Searching among crystals that contain copper for a target volume per atom

This part of the report searches 10 crystals that contain copper for one with a volume per atom of 9.76 Å³, within 0.50 Å³, and the volume per atom of each candidate is calculated in turn with SevenNet-l3i5 in SevenNet 0.13.0.

For each candidate, the mean atomic mass is already known, as shown in the table below.

| candidate | mean atomic mass (u) |
|---|---|
| AlCuAg2 (Pmm2) | 76.6 |
| CuCrO2 (C2/m) | 36.9 |
| Cu2ICl (Pmc2_1) | 72.4 |
| AlCuF4 (Cmmm) | 27.8 |
| Cu3As (ReO3 type) | 66.4 |
| MgAl4CuO8 (F-43m) | 23.1 |
| Li4NbCu3O8 (C2/m) | 27.5 |
| GaCuF4 (R-3m) | 34.9 |
| Cu8Sb3As (P4mm) | 79.0 |
| ZnCdCu2O4 (P4/mmm) | 46.1 |

For crystals that contain copper, earlier results indicate that a higher mean atomic mass usually goes together with a larger volume per atom. This helped in deciding which candidate to try. The first candidate is ZnCdCu2O4, whose volume per atom comes out as 10.83 Å³. Since the result is too high, I chose a crystal with a lower mean atomic mass next, namely CuCrO2 (36.9 u), and it gives 11.48 Å³. Contrary to the rule of thumb, the result for CuCrO2 went away from the target, showing that the mean atomic mass is not all that counts, and so the search carries on. Because the last result is too high, AlCuF4 was taken next, as its mean atomic mass of 27.8 u is lower, and the calculation gives 12.51 Å³. Against the rule of thumb, AlCuF4 moved the result further from the target, which shows that the mean atomic mass alone does not decide the outcome, and the search goes on. Because the last result is too high, MgAl4CuO8 was taken next, as its mean atomic mass of 23.1 u is lower, and the calculation gives 9.76 Å³. That is within the tolerance, which identifies this crystal as the one being searched for.